The question here is at which biaxial strain in the (001) plane the strain normal to the plane of Si5GeN8 (Pm) reaches -1.12 %, within 0.10 %. We answer it with PBE calculations in VASP. Keep in mind that calculations can be run only at -1.5, -0.75, +0.75 and +1.5 %, so the answer has to be one of these settings.

Our starting point is -1.5 %, which gives 1.07 %. The result so far is too high, and a crystal that is stretched in a plane usually gets thinner across it. On that basis the search continues with +0.75 %, which returns -0.54 %. Drawing a straight line through the last two results, we expect the target at about +1.56 %. The nearest setting we can use is +1.5 %, and it gives -1.08 %. Since this is within the tolerance, we stop here.